Among 9 crystals that contain mercury, the one with an elastic constant C11 of 81 GPa, within 2 GPa, was sought. The elastic constant C11 was calculated for one candidate at a time with LDA in Quantum ESPRESSO.

Values of the formation energy, obtained in earlier calculations, are available for all candidates and are listed below.

| candidate | formation energy (eV/atom) |
|---|---|
| BeHgS2 (R3m) | -0.5810 |
| ZnCd2HgS4 (P-4m2) | -0.6031 |
| HgSe (zinc blende) | -0.1777 |
| MgHgS2 (R3m) | -0.8699 |
| ZnCd2HgTe4 (P-4m2) | -0.2785 |
| Cu2HgSiS4 (I-42m) | -0.5210 |
| MgHgO2 (R-3m) | -1.8288 |
| ZnHg2Te3 (I-4m2) | -0.1846 |
| Cu2HgSiSe4 (I-42m) | -0.2713 |

The selection was guided by earlier results for crystals that contain mercury, in which a higher formation energy is mostly accompanied by a lower elastic constant C11. A value of 123 GPa was obtained for the first candidate, Cu2HgSiS4. As the value exceeded the target, HgSe, whose formation energy is higher at -0.1777 eV/atom, was calculated next and gave 68 GPa. A straight line through the last two results places the target at a formation energy of about -0.2588 eV/atom. Of the remaining candidates, Cu2HgSiSe4 comes nearest (-0.2713 eV/atom), and it gave 102 GPa. A crystal with a higher formation energy was needed after this high value, and ZnHg2Te3, at -0.1846 eV/atom, was calculated, giving 77 GPa. The search for a crystal with a target of 81 GPa ended without success. It was inferred from the results and from the guiding rule that the formation energy of such a crystal should lie between -0.2713 eV/atom and -0.1846 eV/atom. No untried candidate was available in this range, and the closest result recorded was ZnHg2Te3's, at 77 GPa.